## Density as a criterion for choosing among crystals of space group I-4m2

This entry searches 10 crystals of space group I-4m2 for a density of 5.02 g/cm³, allowing a deviation of 0.10 g/cm³. Each candidate is calculated separately with WC in GPAW.

The candidates, together with their known mean atomic mass, are as follows:

\begin{tabular}{lr}
\hline
candidate & mean atomic mass (u) \\
\hline
In3Sb2As & 110 \\
Al3Sb2As & 67 \\
Cd2HgTe2Se & 127 \\
AlGa2P3 & 43 \\
ScTaO4 & 48 \\
AlGa2As3 & 65 \\
AlGa2Sb3 & 89 \\
Ga3As2P & 65 \\
AlIn2Sb2P & 89 \\
Zn2HgTe2Se & 111 \\
\hline
\end{tabular}

Among crystals of space group I-4m2, a higher mean atomic mass has generally gone together with a higher density in earlier results, and the search makes use of this.

For AlGa2As3, the first candidate, the calculation yields 4.71 g/cm³. A higher mean atomic mass is called for, as the last value was too low. For Al3Sb2As, with a mean atomic mass of 67 u, the calculation gives 4.10 g/cm³. The result for Al3Sb2As moved away from the target, contrary to the rule of thumb. The mean atomic mass is therefore not the only factor, and the search continues. Since the value is too low, AlGa2Sb3 is calculated next, its mean atomic mass (89 u) being higher. The result is 5.12 g/cm³. This value agrees with the target of 5.02 g/cm³ within the tolerance, so this crystal is the one sought.